## Selecting crystals of 5 elements by their Young's modulus: a worked example

Among 11 crystals of 5 elements, we look for a Young's modulus of 213 GPa with a tolerance of 9 GPa. The Young's modulus of each candidate is calculated with MACE-MPA-0+D3(BJ) in MACE 0.3.16, one at a time. The table below lists the formation energy for each candidate. These values come from earlier calculations.

| candidate | structure | formation energy (eV/atom) |
|---|---|---|
| MgZn2GaInO6 | Pm | -1.9270 |
| NaLiTaNbO6 | R3 | -2.7566 |
| HfSiGeSnO8 | Pm | -2.5183 |
| Ba6Na2TaBiO12 | R-3 | -2.6237 |
| Na2GaH4ClO4 | P4/nmm | -1.6458 |
| BaSrZrSnO6 | P4mm | -2.9600 |
| Ga2In8As8PN | C2 | -0.1445 |
| BaSr2Ti4PbO12 | P4/mmm | -3.1539 |
| BaSrHfTiO6 | F-43m | -3.4764 |
| AlIn7Te2Se3S3 | P3m1 | -0.4756 |
| Zn4SiGeSn2O12 | R3 | -1.8645 |

For crystals of 5 elements, earlier results give a useful rule: when the formation energy is higher, the Young's modulus is mostly lower. The choice below follows this rule. The first calculation is for BaSrHfTiO6 and gives 258 GPa. To lower the result, we choose a higher formation energy. The candidate BaSrZrSnO6 (-2.9600 eV/atom) gives 213 GPa. The value is within the tolerance. This crystal is therefore the one sought, and the search ends after two runs.